**Ta3Nb2C5 (C2/m): setting the in-plane stress by changing the biaxial strain in the (001) plane**

At which biaxial strain in the (001) plane does the in-plane stress of Ta3Nb2C5 (C2/m) reach 12.94 GPa, within 1.00 GPa? Calculations with PET-OMat-S in UPET answer this. Only the values -2.4, -1.2, +1.2 and +2.4 % can be sampled in the calculations.

The first run, at +1.2 %, gives 6.82 GPa.

The value so far is too low. We know that more stretching needs more tensile stress. The next run therefore used +2.4 %. It gave 13.18 GPa. This result lies close enough to the target of 12.94 GPa. The search stops after two runs.